**A worked example: the band gap of AlN (zinc blende) as a function of the thickness of a film with (110) faces**

Here we want to know what thickness of a film with (110) faces brings the band gap of AlN (zinc blende) to 2.652 eV, within a tolerance of 0.010 eV. Each step is a calculation with PBEsol using the unnamed code. Keep in mind that runs can only be done at the following settings: 4.6, 9.3, 13.9 and 18.6 Å.

Our first try is at 9.3 Å, and it gives 2.626 eV. The value is too low. To learn which way to move, we need a second point, so we run at 18.6 Å and get 2.755 eV.

Because the target sits between the values at 9.3 Å and 18.6 Å, the next setting is 13.9 Å, which yields 2.657 eV. Since this lies within the tolerance, no further runs are needed.